## Looking through crystals that contain boron for a crystal of the right maximum zone-centre phonon frequency without LO shift

We want to find, among 13 crystals that contain boron, one with a maximum zone-centre phonon frequency without LO shift of 941 cm⁻¹ (within 20 cm⁻¹). Each candidate is calculated in turn using PET-OMAD-S in UPET. Each candidate's mean atomic mass is known beforehand and shown below.

```
candidate         mean atomic mass (u)
In3BAs2P2 (R3m)                   70.9
MoB (Cmcm)                        53.4
Al3Ga2BP6 (P3m1)                  34.8
BAs (wurtzite)                    42.9
Hf3BC2 (I4/mmm)                   95.1
Ga4InBN6 (Cm)                     40.7
ScBN2 (Pna2_1)                    20.9
Sc3TlB (Pm-3m)                    70.0
AlBSb2 (R3m)                      70.3
AlBO3 (R-3c)                      17.2
InBP2 (R3m)                       46.9
RuB2 (Fddd)                       40.9
BN (wurtzite)                     12.4
```

Earlier results for crystals that contain boron suggest that a higher mean atomic mass usually goes with a lower maximum zone-centre phonon frequency without LO shift, and we use that to guide the choice.

First up is AlBSb2, and its maximum zone-centre phonon frequency without LO shift is 541 cm⁻¹. That is too low, so the next candidate should have a lower mean atomic mass: Al3Ga2BP6, with 34.8 u. It gives 680 cm⁻¹. The value is below the target. A crystal with a lower mean atomic mass is needed, so I took BN (mean atomic mass of 12.4 u), and it gives 1130 cm⁻¹. Drawing a straight line through the last two points, the target corresponds to a mean atomic mass near 21.8 u. The nearest remaining crystal is ScBN2 (20.9 u), which gives 938 cm⁻¹. This crystal matches the target within tolerance, which ends the search.